This memo sets out a search among 9 crystals of space group I4_1/amd for a maximum atomic spin moment of 3.23 μB within 0.20 μB, calculating one candidate at a time with PBE+U in VASP.

Values of volume per atom from earlier calculations are available for all candidates and are given here.

| candidate | volume per atom (Å³) |
|---|---|
| GdMnSi2 | 17.25 |
| EuCoRh8Si2 | 15.22 |
| Mn2Tc2O7 | 11.70 |
| EuGa2In | 24.99 |
| MgMnO2 | 10.48 |
| Cr2Hg2OF6 | 14.59 |
| Ni2Tc2O7 | 11.31 |
| VAl2O5 | 11.51 |
| V2InO4 | 12.30 |

For crystals of space group I4_1/amd, previous results indicate that the maximum atomic spin moment is mostly larger where the volume per atom is larger. The choice of the next candidate follows this trend.

GdMnSi2 was calculated first and gives 6.92 μB. Since the value is too high, the search moves to a smaller volume per atom and takes Ni2Tc2O7 (11.31 Å³), which yields 1.79 μB. The straight line through the two latest results meets the target at a volume per atom of about 12.98 Å³. Among the remaining crystals V2InO4, with 12.30 Å³, is closest, and its result is 2.26 μB. The last two results, joined by a straight line, point to a volume per atom of about 14.34 Å³. Cr2Hg2OF6, with 14.59 Å³, is the closest remaining candidate and gives 3.32 μB. That identifies the crystal sought. The search is complete after four runs.